For HfPbO3 (Amm2), we look for the biaxial strain in the (100) plane at which the density comes to 9.983 g/cm³ within 0.020 g/cm³. All runs use r2SCAN and are done in VASP 6.6.1. Runs can be done at -1.2, 0, +1.2 and +2.4 %, but not at any setting in between or beyond.

At 0 %, the first result is 10.156 g/cm³. The value we have is too high, and we know that stretching a crystal usually lowers its density. That points us to +1.2 %. This run gives 9.988 g/cm³. This lies within the tolerance, and we stop here after two runs.